Which of 12 films that contain arsenic has an electron affinity of 3.834 eV, to within 0.030 eV? The electron affinity is calculated with PW91 in GPAW, one candidate at a time. It should be borne in mind that the atomic positions and cell shapes come from a prior relaxation with PBEsol.

From earlier calculations, the band gap of each candidate is already known, as listed below.

| candidate | crystal structure | film | band gap (eV) |
|---|---|---|---|
| GaAlAs2(11-20) | R3m | 10.0 Å | 0.787 |
| Zn2Si2Sb2AsP(11-20) | – | 8 Å, P at the surface | 0.393 |
| In2AsP(110) | – | 8 Å, As at the surface | 1.115 |
| In3AsP2(11-20) | P3m1 | 10.5 Å | 0.967 |
| Ga2InAs2P(11-20) | P3m1 | 4.0 Å | 1.701 |
| AlGa2As2P(100) | I-4m2 | 4.0 Å | 1.676 |
| AlGa2In2As5(010) | Cm | 8.2 Å | 1.190 |
| Ga3As2N(100) | Imm2 | 7.5 Å | 1.350 |
| AlGaInAs3(100) | – | 8 Å, As at the surface | 0.984 |
| NaSrAs(10-10) | P-62m | 20.2 Å | 0.530 |
| GaIn2As2P(11-20) | P3m1 | 8.3 Å | 1.106 |
| Al2AsP(11-20) | R3m | 17.8 Å | 1.010 |

We are guided by earlier results for films that contain arsenic: within this group, a larger band gap mostly goes with a smaller electron affinity.

Take GaAlAs2(11-20) first. Its calculated electron affinity is 4.268 eV.

That is too high, so we turn to a crystal with a larger band gap: GaIn2As2P(11-20), whose band gap is 1.106 eV. It gives 3.960 eV.

A straight line through the last two results puts the target at a band gap of about 1.237 eV. Of the candidates left, AlGa2In2As5(010) (1.190 eV) comes nearest, and it gives 3.783 eV.

A linear estimate from the last two results points to a band gap of roughly 1.166 eV. Among those not yet tried, In2AsP(110) lies nearest with 1.115 eV, and we obtain 3.829 eV.

So this is the crystal we were seeking, and no further candidates need be examined.